### Search among crystals that contain cadmium for a crystal with a set elastic constant C44

It is to be found which of 11 crystals that contain cadmium reaches an elastic constant C44 of 18.4 GPa to within 0.7 GPa. For this, Stillinger-Weber calculations in LAMMPS are run on one candidate at a time. Below, the candidates are listed together with their volume per atom, known from earlier calculations.

| candidate | structure | volume per atom (Å³) |
|---|---|---|
| CdHg4S5 | I-4m2 | 25.071 |
| Zn2CdTe3 | P6_3mc | 30.130 |
| Cd3Se2S | I-4m2 | 26.709 |
| Zn2Cd4TeS5 | P3m1 | 24.514 |
| CdHg4S5 | P3m1 | 25.074 |
| Zn3CdSe4 | P-4m2 | 23.934 |
| Zn3Cd2Se4S | R3m | 24.110 |
| Zn2CdHg3Se6 | P3m1 | 26.102 |
| CdTe | P6_422 | 32.059 |
| Cd2Hg5S7 | R3m | 25.050 |
| ZnCd2HgTe4 | P3m1 | 32.362 |

Earlier results for crystals that contain cadmium show that those with a larger volume per atom mostly have a lower elastic constant C44. This trend is used to guide the choice of candidates.

1. A first calculation was made for Zn2CdTe3, giving 16.9 GPa.
2. To bring the result up, a candidate with a smaller volume per atom is needed. The next calculation is for Zn2CdHg3Se6, with a volume per atom of 26.102 Å³, and gives 18.1 GPa.

With this result, the crystal sought is identified, and the search is stopped.